For TaInO4 (Cmmm), the biaxial strain in the (100) plane is varied until the density reaches 7.967 g/cm³, within 0.030 g/cm³. Each value comes from PBE in CP2K. Only the settings -2, -1, 0, +1 and +2 % are available for runs.

Starting at 0 %, the result is 7.825 g/cm³.

The current result is too low, and stretching a crystal usually lowers its density. The search therefore moves to -1 % and obtains 7.953 g/cm³.

With this result inside the tolerance, the search is complete.